**A screen of crystals of space group I4mm by degree of spin polarisation near the Fermi level**

Among 11 crystals of space group I4mm, we seek one whose degree of spin polarisation near the Fermi level is 72.9 % within 2.0 %, calculating candidates one by one with revTPSS in VASP. All structures were first relaxed with PBEsol and then used for these calculations. The mean atomic mass of each candidate is already known and listed below.

| candidate | mean atomic mass (u) |
|---|---|
| Fe2NiPt2 | 112.1 |
| Fe2NiRu2 | 74.5 |
| FeCoNi | 57.8 |
| SrCaVO4 | 34.7 |
| Fe2Co2Ni | 57.6 |
| LaScNiO4 | 43.8 |
| BaCaVO4 | 41.8 |
| CoNiPd | 74.7 |
| Fe2CoNi2 | 57.6 |
| Fe2CoPt2 | 112.2 |
| CaVPbO4 | 51.7 |

For crystals of space group I4mm, earlier results link a higher mean atomic mass with a lower degree of spin polarisation near the Fermi level in most cases, which indicates where to look next.

1. For BaCaVO4, the first candidate, the result is 85.6 %.
2. The next candidate, Fe2Co2Ni, has a higher mean atomic mass of 57.6 u, chosen because the last result was too high. Its result is 72.0 %.

This crystal is the one sought, which ends the search after two runs.